# Finding a crystal with a target density among crystals of space group C2

The task: find, among 13 crystals of space group C2, a crystal whose density comes within 0.200 g/cm³ of 3.528 g/cm³. VASP 6.6.1 computes one candidate after the other with PBE. The following table gives the known mean atomic mass of each candidate.

| candidate | mean atomic mass (u) |
|---|---|
| MoSi7 | 37 |
| Si5P2 | 29 |
| Zn2Be3Se5 | 55 |
| TaSi2 | 79 |
| Mo6H | 82 |
| Cd4SeS3 | 78 |
| InSe | 97 |
| Be3Te4 | 77 |
| ZnSe4 | 76 |
| SrO | 52 |
| Mg2Ti2O3 | 27 |
| BaZr2O5 | 50 |
| Zn4S3O | 47 |

Among crystals of space group C2, a higher mean atomic mass mostly goes with a higher density, according to earlier results. The search uses this to pick its next candidate.

We begin with Cd4SeS3, which gives 4.794 g/cm³. To bring the value down, we try Zn2Be3Se5, with a mean atomic mass of 55 u, which is lower. It returns 4.651 g/cm³. That is too high, so we pick a crystal with a lower mean atomic mass: Zn4S3O, with 47 u. It gives 4.321 g/cm³. Too high. We turn to MoSi7, whose mean atomic mass is lower at 37 u, and obtain 3.913 g/cm³. Since the value lies above the target, we choose Si5P2 for its lower mean atomic mass, 29 u. Its result is 2.510 g/cm³. The search rule and the data collected over five runs agree on where to look: a mean atomic mass between 29 u and 37 u. The list of untried candidates, however, holds nothing in that interval, and the search ends there. Of all the crystals tested, MoSi7 comes closest, with 3.913 g/cm³.